Determination of the biaxial strain in the plane normal to [001] that gives SrO (rock salt) a specified volume per atom

For SrO (rock salt), the biaxial strain in the plane normal to [001] is varied until the calculated volume per atom equals 18.13 Å³ within 0.05 Å³. All runs use PBE in the unnamed plane-wave code. Calculations are available only at the following settings: -3, 0, +2.5 and +3 %.

The first run, at 0 %, gives 17.52 Å³. The value so far is too low. Since stretching a crystal usually gives it more volume, the next run uses +3 %, which gives 18.29 Å³. A straight line through the last two runs reaches the target at about +2.38 %. The nearest available setting is +2.5 %, which gives 18.16 Å³. This satisfies the tolerance, and the search is concluded.